### Search over biaxial strain in its plane for a chosen film height of MoTeSe (single layer)

Target: a film height of 3.566 Å for MoTeSe (single layer), within 0.020 Å. Setting varied: biaxial strain in its plane. Each run is calculated with CHGNet 0.3.0 in the chgnet package. Calculations can be performed at 0, +1.2, +2.4 and +3.6 % only.

The search starts at +2.4 %, where the result is 3.527 Å. Too low, but a single run cannot show which way to move. The second run, at +1.2 %, yields 3.611 Å. Between +1.2 % and +2.4 % the result passes the target of 3.566 Å, but both values stay outside the tolerance and no further setting is available. The best result is 3.527 Å, at +2.4 %. A straight line through the two results reaches the target at about +1.8 %.